This search runs through 16 crystals of space group Cm to find a minimum direct gap of 0.452 eV, allowing 0.050 eV. Calculations with r2SCAN in VASP 6.6.1 are done for one crystal at a time. Prior to the calculations, each structure was relaxed using PBE+D3(BJ).

For all candidates, the mean atomic mass is known in advance. The values are as follows.

\begin{tabular}{lr}
\hline
candidate & mean atomic mass (u) \\
\hline
Sn2SeS3 & 69 \\
W3MoSe3S5 & 87 \\
WMoSe2S2 & 84 \\
AlB3PN3 & 17 \\
WMoO4 & 57 \\
BiSbSe3 & 114 \\
Hf2TiSnS8 & 65 \\
BiSbTe2Se & 133 \\
GaInTeSe & 98 \\
W2Se3S & 106 \\
GaB3PN3 & 22 \\
W2SeS3 & 90 \\
Mo4SeS7 & 57 \\
AsPI4N2 & 80 \\
Bi2Sb2Te3Se3 & 128 \\
AlCuI3Br & 92 \\
\hline
\end{tabular}

For crystals of space group Cm, earlier results indicate that the minimum direct gap is mostly smaller where the mean atomic mass is higher. This serves as a guide.

Starting with WMoSe2S2, the result is 1.519 eV.

The value lies above the target. Next comes Bi2Sb2Te3Se3, which has a higher mean atomic mass, namely 128 u, and gives 0.345 eV.

Since the value is too low, the search moves to a lower mean atomic mass. BiSbSe3, with 114 u, gives 0.457 eV.

The target was 0.452 eV. This crystal meets it within the tolerance, so the search stops here.